## Degree of spin polarisation near the Fermi level among crystals of space group P3m1 that contain ruthenium

For 8 crystals of space group P3m1 that contain ruthenium, the degree of spin polarisation near the Fermi level is calculated successively with PBE in GPAW until one is found with a value of 36 %, within 1 %.

For all candidates, the mean atomic mass is available beforehand and appears in the table that follows.

| candidate | mean atomic mass (u) |
|---|---|
| Co8RhRu | 67.54 |
| CoNiRu | 72.90 |
| Co3Cu2Ru | 67.49 |
| NiIrRu | 117.33 |
| Co3Ni2Ru | 65.88 |
| Co3Ir2Ru | 110.38 |
| NiRu | 79.88 |
| NiRhRu | 87.56 |

Prior results for crystals of space group P3m1 that contain ruthenium suggest that the degree of spin polarisation near the Fermi level is mostly lower where the mean atomic mass is higher, and the search makes use of this relation.

The first candidate is CoNiRu, and its degree of spin polarisation near the Fermi level comes out at 19 %. The value lies below the target. The next candidate is therefore Co3Ni2Ru, with a lower mean atomic mass of 65.88 u, and its calculation yields 43 %. The last two results, taken along a straight line, suggest a mean atomic mass near 67.93 u. Among those not yet calculated, Co8RhRu comes closest at 67.54 u. Its result is 36 %. With this value the search is complete, as this crystal meets the requirement.